The search concerns 11 crystals of three elements. The aim is to find one with a density of 14.2 g/cm³ ± 0.2 g/cm³, calculating the candidates one at a time with MACE-MPA-0 in MACE 0.3.16. Listed below is the mean atomic mass, already available, for each candidate.

| candidate | mean atomic mass (u) |
|---|---|
| Ta5NbN3 (Cm) | 115.52 |
| ZrHf3O8 (Pm-3m) | 62.89 |
| Al2GaN3 (Imm2) | 27.62 |
| TaSbO5 (Amm2) | 54.67 |
| Al4As3P (Pm) | 45.46 |
| Cu12Sn3Sb (Pmm2) | 77.53 |
| GeSn2S3 (P-3m1) | 67.70 |
| AgGaS2 (R3m) | 60.43 |
| AlInS3 (C2/m) | 47.60 |
| TiVO4 (Cmmm) | 27.13 |
| KCrS2 (R-3m) | 38.80 |

In earlier results for crystals of three elements, the mean atomic mass and the density mostly rise together: a higher mean atomic mass comes with a higher density. The search uses this. For the first candidate, AlInS3, the calculated density is 3.7 g/cm³. Since the value is too low, the search moves to a higher mean atomic mass. Ta5NbN3, with 115.52 u, gives 14.1 g/cm³. The search is complete. This crystal is the one that was looked for.